To find at which strain along [100] under uniaxial stress the volume per atom of AlB6Sb7 (Cm) comes to 19.881 Å³, within 0.030 Å³, we ran calculations with PBE in VASP. Only the settings -2.4, -1.2, 0, +1.2 and +2.4 % can be used for the calculations.

At +1.2 %, the first calculation gives 20.014 Å³. So far the result is too high. It is known that stretching a crystal usually gives it more volume, and this points to 0 % as the next setting. That run gives 19.885 Å³. With this result inside the tolerance, the search for 19.881 Å³ is complete after two runs.